Which pressure gives Si2GeSnO8 (Imm2) a band gap of 3.24 eV, within 0.03 eV? This is found by calculation, with PBEsol in VASP 6.6.1. Runs are possible only at 0, 5, 10 and 15 GPa.

A first run is made at 0 GPa. It gives 2.57 eV. 5 GPa comes next and gives 2.80 eV. The opening run, made at the end of the range, came out too low, which left only one direction to search.

Drawing a straight line through the last two results puts the target near 14.6 GPa. At 15 GPa, the nearest available, the value is 3.23 eV. This lies close enough to the target of 3.24 eV, and the search stops after three runs.

All runs described above, in the order they were made:

```
pressure (GPa),band gap (eV)
0,2.57
5,2.80
15,3.23
```